A search for minimum direct gap among crystals that contain hydrogen

Which of 11 crystals that contain hydrogen has a minimum direct gap of 3.9 eV, within 0.2 eV? The minimum direct gap is calculated with SCAN in GPAW, one candidate at a time. Before these calculations, the crystal structures were relaxed with PBEsol.

Already known for all candidates is the mean atomic mass, listed below.

| candidate | mean atomic mass (u) |
|---|---|
| AlH3 (Pnnm) | 7.5 |
| SrGaGeH (P3m1) | 57.7 |
| MgHgHF3 (Cmcm) | 47.1 |
| LiSrH3 (cubic perovskite) | 19.5 |
| MgZnHF3 (Cmcm) | 24.6 |
| NaAgH2F4 (C2/m) | 26.1 |
| Ca2HN (R-3m) | 23.8 |
| Sr2HN (R-3m) | 47.6 |
| K2MgH2F2 (I4/mmm) | 20.4 |
| SrGaSnH (P3m1) | 69.3 |
| KSrH3 (cubic perovskite) | 25.9 |

Among crystals that contain hydrogen, a higher mean atomic mass has mostly gone with a smaller minimum direct gap in earlier results. That is used here to pick candidates.

1. First up is KSrH3, which gives 2.2 eV.
2. The result is below the target. Moving to a lower mean atomic mass, we try AlH3 (7.5 u), which gives 3.9 eV.

That is a match, which ends the search after two runs.